This page records a search for the biaxial strain in the (001) plane that brings the band gap of RbBr (CsCl type) to 5.53 eV (tolerance 0.01 eV), using HSE06@PBE as implemented in GPAW. The crystal structures used here had previously been relaxed with LDA. Only the following settings can be computed: -2, -1, 0, +1 and +2 %.

At 0 %, the initial calculation yields 5.65 eV. Being above the target, the first value does not by itself indicate how to proceed, so -1 % is tried next and gives 5.69 eV. A straight line through the last two runs reaches the target at about +3.0 %. The nearest available setting, +2 %, gives 5.41 eV. The last two runs, joined by a straight line, point to approximately +0.7 %. At +1 %, the closest available setting, the value is 5.53 eV. As this lies within the tolerance around the target value, 5.53 eV, the search stops here after four runs.